It is asked which of 15 crystals that contain cobalt has a volume per atom of 9.34 Å³, within 0.50 Å³. The volume per atom is calculated with PBE in VASP 6.6.1 for one candidate at a time. Values of the mean atomic mass, known beforehand for every candidate, are collected in the following table.

\begin{tabular}{lrr}
\hline
candidate & structure & mean atomic mass (u) \\
\hline
SrCo3Ni6As5 & P6\_3/mmc & 66.1 \\
Ga3CoN & R3m & 56.4 \\
Hf3Co4Pb4 & Immm & 145.5 \\
HfCoB & Pmma & 82.7 \\
CoAuSi2 & Pmc2\_1 & 78.0 \\
Co3Pd2PtO6 & C2/m & 56.7 \\
K3Ca3CoSb4 & P6\_3mc & 71.2 \\
FeCoNi2 & I-4m2 & 58.0 \\
TiAlCoRh & P4mm & 59.2 \\
FeCo2B & Pnma & 46.1 \\
V2Co3Rh & P6\_3/mmc & 63.6 \\
MgCoO2 & R-3m & 28.8 \\
La4InCo2Ge4 & C2/m & 98.1 \\
CoNiCu2 & P2/c & 61.2 \\
CoRu3Mo2 & Cm & 92.3 \\
\hline
\end{tabular}

Earlier results for crystals that contain cobalt show that those with a higher mean atomic mass mostly have a larger volume per atom. This is used to guide the choice of candidates. As the first candidate, TiAlCoRh is taken. Its volume per atom comes out as 13.40 Å³. This result is too high, so a crystal with a lower mean atomic mass is taken next: FeCo2B, with a mean atomic mass of 46.1 u. It gives 9.52 Å³. The result lies within the tolerance of the target, so this is the crystal that was looked for, and the search is concluded after two runs.